**Search for a target shear modulus among crystals that contain aluminium**

Which of 8 crystals that contain aluminium has a shear modulus of 31.0 GPa, within 3.0 GPa? Candidates are calculated one at a time with PBE+D3(BJ) in Quantum ESPRESSO 7.5. Values of the mean nearest-neighbour distance from earlier calculations are available for the candidates and are summarised below.

```
candidate   structure  mean nearest-neighbour distance (Å)
AlBSbN          P-6m2                               2.0042
Al2Se2BrCl       Pmm2                               2.4648
AlN          wurtzite                               1.8890
AlGaO3            R3m                               1.8591
AlIO             Pmmn                               2.1591
AlBPN           P-6m2                               1.8258
AlOF             Pmmn                               1.8559
AlHO2            Pnma                               1.3742
```

Earlier results for crystals that contain aluminium show that those with a larger mean nearest-neighbour distance mostly have a lower shear modulus. This was used to guide the choice.

Al2Se2BrCl is calculated first. Its shear modulus is 23.7 GPa. Too low a value calls for a smaller mean nearest-neighbour distance. The next candidate, AlIO with 2.1591 Å, gives 31.1 GPa. The result matches the target of 31.0 GPa, so this is the crystal sought. The search took two runs.